## A crystal of required band gap, sought among crystals of three elements

This entry seeks a crystal with a band gap of 1.999 eV, within 0.100 eV, among 14 crystals of three elements. Each candidate is calculated in turn with PBE0@PBE, using GPAW. The geometries were taken from an earlier relaxation with r2SCAN. The mean atomic mass of each candidate is already known and is listed below.

| candidate | structure | mean atomic mass (u) |
|---|---|---|
| La2SO2 | P-3m1 | 68.4 |
| CaCN2 | R-3m | 20.0 |
| YTlS2 | R-3m | 89.4 |
| WTeO6 | Cmmm | 50.9 |
| Ca4CCl4 | I4/mmm | 34.9 |
| K2Zn6O7 | P4_2/mnm | 38.8 |
| BeHgS2 | R3m | 68.4 |
| MgSiP2 | I-42d | 28.6 |
| Ga2HgTe4 | I-4 | 121.5 |
| GeSnN2 | Ima2 | 54.8 |
| Al3InN4 | Pm | 31.5 |
| HfSiSe4 | I4_1/amd | 87.1 |
| MgCd2Te3 | Imm2 | 105.3 |
| Si2SnO6 | C2 | 30.1 |

Among crystals of three elements, a higher mean atomic mass has mostly gone with a smaller band gap in earlier results, and the choice is guided by this. Starting with WTeO6, one obtains 3.571 eV. The result exceeds the target. The next candidate is therefore HfSiSe4, whose mean atomic mass is higher at 87.1 u, and it yields 2.287 eV. From the last two results, a linear estimate suggests a mean atomic mass of about 95.2 u. The remaining candidate nearest to this is YTlS2 (89.4 u), giving 2.759 eV. With YTlS2, the search moves away from the target despite the rule of thumb, indicating that more than the mean atomic mass matters. With the result above the target, MgCd2Te3 follows, having a mean atomic mass of 105.3 u, which is higher. Its result is 2.592 eV. The value lies above the target, so Ga2HgTe4, whose mean atomic mass of 121.5 u is higher, is calculated next, giving 1.973 eV. With the target of 1.999 eV met within the tolerance, the search ends here, after five runs, with this crystal.